Which of 11 crystals that contain arsenic has a shear modulus of 32.31 GPa, within 0.70 GPa? Each candidate is calculated in turn. The calculations use MACE-MPA-0 in MACE 0.3.16.

The volume per atom of every candidate is known from earlier calculations. It is listed below.

| candidate | structure | volume per atom (Å³) |
|---|---|---|
| AlGaInAs3 | Cc | 25.4 |
| Ga2BiAs | P3m1 | 28.6 |
| Al6As3P2N | P3m1 | 20.3 |
| Eu2Rh4Si3As | Amm2 | 17.8 |
| GaInSbAs | Pmm2 | 29.8 |
| Ga3BAs4 | P-43m | 21.1 |
| HgAs2O6 | P-31m | 12.1 |
| Eu3Zn6As5P | P31m | 21.7 |
| Ga2In4AsP5 | Cm | 25.2 |
| Al4In4SbAs7 | Pm | 27.0 |
| Li5MoAs2N | P4/mmm | 13.9 |

Earlier results for crystals that contain arsenic show a trend. Those with a larger volume per atom mostly have a lower shear modulus. This guides the choice. The rule applies only to crystals that contain arsenic.

First candidate: Ga2BiAs. The calculation gives 16.75 GPa. Too low. The next pick is Al6As3P2N, whose volume per atom is smaller, at 20.3 Å³. The result is 27.62 GPa. Linear estimate: the target lies at a volume per atom of about 16.7 Å³. Among those left, Eu2Rh4Si3As is closest, with 17.8 Å³. It gives 56.15 GPa. No crystal was found. By the guiding rule, the volume per atom should lie between 17.8 Å³ and 20.3 Å³. None of the remaining candidates has a volume per atom in that window. The nearest value was 27.62 GPa, for Al6As3P2N. The target was 32.31 GPa.